The task is to find, among 14 crystals of space group R3, a crystal with a band gap of 5.2 eV to within 0.2 eV. Each candidate is calculated in turn with revPBE in SIESTA 5.4.2. The crystal structures used here had been relaxed beforehand with a different method, PBEsol. The candidates and their known mean atomic mass are listed below.

| candidate | mean atomic mass (u) |
|---|---|
| NaLiTaNbO6 | 40.0 |
| Al4Pt3Ir | 110.7 |
| Li2TaNbO6 | 38.4 |
| YAl3O6 | 26.6 |
| Na2TaNbO6 | 41.6 |
| NaLiTa2O6 | 48.8 |
| TiIn3O6 | 48.8 |
| Ti3InO6 | 35.4 |
| Hf3Si3N8 | 52.3 |
| NaLiNb2O6 | 31.2 |
| Zr3Si3N8 | 33.6 |
| Al3InO6 | 29.2 |
| Co3RuSi4 | 48.8 |
| ScAl3O6 | 22.2 |

Previous results for crystals of space group R3 suggest that their band gap mostly falls as the mean atomic mass rises, being smaller where the mean atomic mass is higher. This relation guided which candidates were tried.

Starting with NaLiNb2O6, the calculated band gap is 4.0 eV. With the result too low, the search moves to ScAl3O6, whose mean atomic mass of 22.2 u is lower, and obtains 5.2 eV. This is the crystal that was sought, and the search ends here.